### Finding the pressure at which Y2InN3 (P-3m1) reaches the wanted mean nearest-neighbour distance

The task is to find the pressure giving Y2InN3 (P-3m1) a mean nearest-neighbour distance of 2.3703 Å, to within 0.0030 Å. Runs are done with PBE+D3(BJ)-ATM in the unnamed code. At present, runs can be done only at 0, 5, 10 and 15 GPa.

The first result, at 0 GPa, is 2.3949 Å. So far the result is too high, and pressure usually brings the atoms closer together. The search therefore moves to 10 GPa, giving 2.3517 Å. A linear estimate from the last two runs puts the target near 5.7 GPa. We run at 5 GPa, the closest available setting, and get 2.3719 Å. This is within tolerance of the target, so the search ends.